### Finding the pressure at which AlN (wurtzite) reaches a target isotopically pure lattice thermal conductivity at 300 K

The isotopically pure lattice thermal conductivity at 300 K of AlN (wurtzite) should come to 455 W/(m K), within 7 W/(m K). Calculations in VASP 6.6.1 with PBEsol show at which pressure this happens. Runs are possible only at 0, 5, 10 and 20 GPa.

Starting at 5 GPa, the calculation returns 361 W/(m K).
The value lies below the target, and a single point gives no direction. We therefore try 0 GPa and get 314 W/(m K).
Moving this way takes us away from the target. At 10 GPa, on the opposite side, we get 401 W/(m K).
The linear estimate from the last two runs is about 16.2 GPa. We run at 20 GPa, the closest available setting, and get 455 W/(m K).
The value falls within the tolerance. No further run is needed.